We want the biaxial strain in the (001) plane that brings the density of YbSe (rock salt) to 8.50 g/cm³. A deviation of up to 0.02 g/cm³ is accepted. The runs use PBEsol, in ABINIT 10.8.3. Only a fixed set of settings is allowed: 0, +1, +2 and +3 %.

Run one, at 0 %, returns 8.82 g/cm³. So far the value is too high. Since stretching a crystal usually lowers its density, the search moves to +1 %. The result is 8.66 g/cm³. On a straight line through the last two results, the target lies at about +2.0 %. At +2 %, the nearest available setting, we get 8.50 g/cm³. The result falls within the tolerance. No further runs are needed.

The table below lists every run described above, in the order in which they were made.

| strain (%) | density (g/cm³) |
|---|---|
| 0 | 8.82 |
| 1 | 8.66 |
| 2 | 8.50 |